Using MACE-MPA-0 in MACE, we search for the thickness of a film with (110) faces at which the mean nearest-neighbour distance of TiN (rock salt) comes to 2.0664 Å, allowing a deviation of 0.0020 Å. The setting must come from the list 6, 7.5, 9 and 10.5 Å, as these are the only values at which a run is possible.

The first run, at 9 Å, gives 2.0570 Å. We are below the target but cannot yet tell which way to move, so we calculate at 6 Å as well. This gives 2.0217 Å. Since the last change leads the wrong way, the next run goes to 10.5 Å on the other side. It yields 2.0657 Å. With this value inside the tolerance, the search stops. It takes three runs in all.